The question addressed is at which pressure the lattice parameter a of Ag (fcc) comes to 4.004 Å, within 0.002 Å. It is answered with AM05 calculations in VASP. Calculations can be carried out at 0, 1.5, 3 and 4.5 GPa and at no other settings.

A value of 4.053 Å results from the initial run at 0 GPa.

Because pressure usually shortens the lattice parameters, and the value so far is too high, the search was moved to 1.5 GPa. A value of 4.036 Å was found.

A straight-line estimate through the last two points gives about 4.3 GPa. The nearest available setting is 4.5 GPa, and it yields 4.005 Å.

This is within the tolerance, and the search ends after three runs.